Which of 13 crystals of four elements has a mean nearest-neighbour distance of 1.840 Å, within 0.040 Å? We answer this by calculating one candidate at a time with PET-OMat-S in UPET. The following table gives the known mean atomic mass of the candidates.

```
candidate     structure  mean atomic mass (u)
CoAgPdPt           Pmmm                   117
Ta2SeSN2           P4mm                    83
MgBe3SeS3           R3m                    28
Rb2CdSnBr6       P4/mmm                    88
Mn2CoPdSb2          R3m                    86
Zn3Si2GeN6         P31m                    34
Sr2Zr2Bi3Cl3       Amm2                   109
NbVIr2O8           Cmm2                    55
NaCuH2S2           Pccm                    25
LiInW2O8           C2/c                    51
Zr2TiWN4         P4/mmm                    59
GaCu2BiSe4          I-4                    90
VCo2Pt2Ge         P-6m2                   105
```

For crystals of four elements, earlier results indicate that the mean nearest-neighbour distance is mostly larger when the mean atomic mass is higher. The next candidate is chosen with this in mind. The first calculation, for GaCu2BiSe4, gives 2.500 Å. We are above the target and go to a lower mean atomic mass: the calculation for Zn3Si2GeN6, with a mean atomic mass of 34 u, yields 1.813 Å. The search is complete: this is the crystal we were after, found after two runs.